Which of 12 crystals of space group P31m has an effective hole mass of 0.481 mₑ, within 0.030 mₑ? The effective hole mass is calculated with PBEsol in the unnamed plane-wave code, one candidate at a time.

Earlier calculations give the band gap of each candidate, listed below.

```
candidate,band gap (eV)
Cs4Au6S5,2.19
Mg2ZnCd3Te6,1.23
Al2Ga3InN6,2.07
Zn5CdTe6,1.11
B6SbP5,0.90
Sc3Al3GaB5N12,2.12
Al5InSb6,0.83
Mg3Zn2CdSe6,1.49
Mg3Zn2CdSe3S3,1.74
Al6Sb3As2P,0.30
Zn6Te3Se2S,0.40
Al3Ga2InP6,1.45
```

For crystals of space group P31m, earlier results indicate that the effective hole mass is mostly larger where the band gap is larger. The choice of candidates follows this trend. Candidate 1, Sc3Al3GaB5N12, yields 0.952 mₑ. The result exceeds the target. Moving to a smaller band gap, we take Mg3Zn2CdSe3S3 (1.74 eV), which gives 0.340 mₑ. Too low. Next is Al2Ga3InN6, whose band gap is larger at 2.07 eV. Result: 0.497 mₑ. This is the crystal the search was looking for.